Calculations with PW91 in FLEUR are used to find, among 11 crystals that contain arsenic, a crystal with a minimum direct gap of 1.617 eV, within 0.040 eV. The candidates are treated one at a time. The crystal structures used in these calculations had previously been relaxed with PBE. The following table lists the known mean atomic mass of each candidate.

```
candidate  structure  mean atomic mass (u)
AlGa2As2P       P3m1                 57.87
Al2SbAs        P-4m2                 62.66
Al3BAs2P2       Pmm2                 37.94
Al2AsP         P-4m2                 39.96
GaAlAs2        P-4m2                 61.64
Li2CeAs2       P-3m1                 60.77
CeAg2As2       P-3m1                101.14
Sr2TlAsI2      P-6m2                118.06
Ga2AsP           R3m                 61.34
Al5As2P3       I-4m2                 37.77
AlGaSbAs         R3m                 73.35
```

In selecting candidates, use is made of the observation, based on earlier results for crystals that contain arsenic, that a higher mean atomic mass is mostly associated with a smaller minimum direct gap.

Starting with Sr2TlAsI2, the calculated minimum direct gap is 0.619 eV. This value is too low, so a crystal with a lower mean atomic mass is considered next: AlGa2As2P, whose mean atomic mass is 57.87 u. It gives 0.743 eV. Since the result falls short of the target, the next candidate is chosen with a lower mean atomic mass. This is Al5As2P3, with a mean atomic mass of 37.77 u, and its calculation yields 1.591 eV. The deviation from the target lies within the tolerance. This crystal is accordingly the one sought, found after three runs.